At what share of In replaced by Ga does the mean nearest-neighbour distance of In2SbAs (P-4m2) reach 2.65 Å, to within 0.02 Å? We answer this with calculations using PET-MAD-S 1.6 in UPET 0.3.1. We are restricted to the settings 0, 25, 50, 75 and 100 %, and no other runs can be performed.

At 100 %, the starting point, the result is 2.53 Å. With the first setting taken from one end of the range, the value it gives is too low, and so the search can only continue in one direction. Moving on to 50 %, we obtain 2.59 Å.

We are closer but not yet there, so we continue in the same direction to 25 %, where we find 2.60 Å. The value moved the right way, though not far enough. A run further on, at 0 %, gives 2.71 Å. The settings 0 % and 25 % are neighbours among those available, and the target of 2.65 Å lies between their results, yet neither result falls within the tolerance. The closer of the two is 25 %, with 2.60 Å. A straight line drawn between the two results would reach the target at about 14 %.

For reference, every run from this exercise is collected in the following table in the order it was carried out.

```
share replaced (%)	mean nearest-neighbour distance (Å)
100	2.53
50	2.59
25	2.60
0	2.71
```